This section determines, by PBEsol calculations in SIESTA, the strain along [100] under uniaxial stress that brings the volume per atom of CuO (P4_2/mmc) to 10.717 Å³ within 0.010 Å³. Runs can be performed at -2, -1, 0, +1 and +2 %, and at no other setting.

Starting at +1 %, the result is 10.772 Å³.

The setting 0 % is chosen next, since the value so far is too high and stretching a crystal usually gives it more volume. The calculation at 0 % gives 10.714 Å³.

The tolerance is met, and no further runs are needed. The search took two runs.